Calculations with PBEsol in VASP are used to find at which pressure the maximum zone-centre phonon frequency without LO shift of ZnCdO2 (P3m1) comes to 666.3 cm⁻¹, within 7.0 cm⁻¹. Calculations can be done at 0, 5, 10 and 20 GPa only.

A first calculation at 0 GPa yields 535.1 cm⁻¹. The search started at an end of the range. That result is too low. The remaining settings all lie on one side. We run 5 GPa next and obtain 569.9 cm⁻¹. Drawing a straight line through the last two results gives about 18.9 GPa. At 20 GPa, the nearest setting, the result is 665.8 cm⁻¹. The result meets the target of 666.3 cm⁻¹ within the tolerance. The search ends after three runs.